Target: volume per atom of Mg2C3 (Pnnm) equal to 12.700 Å³, tolerance 0.030 Å³. Variable: biaxial strain in the (001) plane. Method: PET-OMat-S. Program: UPET. Runs are available only at the following settings: -2, -1, 0, +1 and +2 %.

The first run is made at 0 % and gives 12.860 Å³.

As stretching a crystal usually gives it more volume, a value that is too high indicates on which side to continue. The next run uses −1 % and yields 12.717 Å³. The result agrees with the target of 12.700 Å³ within the tolerance. The search is complete after two runs.